The question is which of 8 crystals that contain yttrium reaches a density of 4.692 g/cm³, within 0.080 g/cm³. Each candidate is calculated in turn, with SevenNet-l3i5 in SevenNet. The candidates, with their known mean atomic mass:

| candidate | structure | mean atomic mass (u) |
|---|---|---|
| Y2TaNbO8 | C2 | 48.3 |
| YScAl2O6 | I-42m | 28.4 |
| YTaO4 | Cmc2_1 | 55.6 |
| YTi3N | Pm-3m | 49.3 |
| Y2Si2O7 | C2/m | 31.5 |
| YCd4AsO4 | P4/mmm | 67.7 |
| Y6ZnAg | P-6m2 | 88.3 |
| La2LuYO6 | P3m1 | 63.8 |

For crystals that contain yttrium, earlier results link mean atomic mass and density. A higher mean atomic mass mostly comes with a higher density. The choice below follows this.

Run 1 is for YTaO4. It gives 6.774 g/cm³.

Above the target. Next candidate: YScAl2O6, with a lower mean atomic mass of 28.4 u. Result: 4.732 g/cm³.

It matches 4.692 g/cm³ within the tolerance. The search ends with this crystal.